Using WC in SIESTA 5.4.2, we look for the biaxial strain in the (0001) plane that brings the mean nearest-neighbour distance of In2PN (R3m) to 2.3027 Å, within 0.0010 Å. Runs are available at -1, 0, +1 and +2 % and at no other setting, so the answer must be one of these.

At 0 %, our first run yields 2.3055 Å. So far the result is too high. We know that stretching a crystal usually moves its atoms apart. This points us to -1 %, and the run there gives 2.3003 Å. The search ends without a match. Between the neighbouring settings -1 % and 0 % the result crosses 2.3027 Å, yet both miss the tolerance. -1 % gives the nearest value, 2.3003 Å, and the crossing lies at about -0.5 % by linear interpolation.